Goal: a density of 9.25 g/cm³ for ZrHfPb2O6 (P4/mmm), within 0.02 g/cm³, by adjusting the pressure. All runs use PBE in CP2K 2026.2. Only the following settings can be used for a run: 0, 3, 6 and 9 GPa.

I start at 0 GPa, which gives 8.92 g/cm³. At this point the result was too low. It is known that pressure raises the density, so the next run used 3 GPa and gave 9.09 g/cm³. Drawing a straight line through the last two points, I expect the target at about 5.8 GPa. The run at 6 GPa, the nearest setting, gives 9.24 g/cm³. The search is complete after three runs, as the result falls within the tolerance.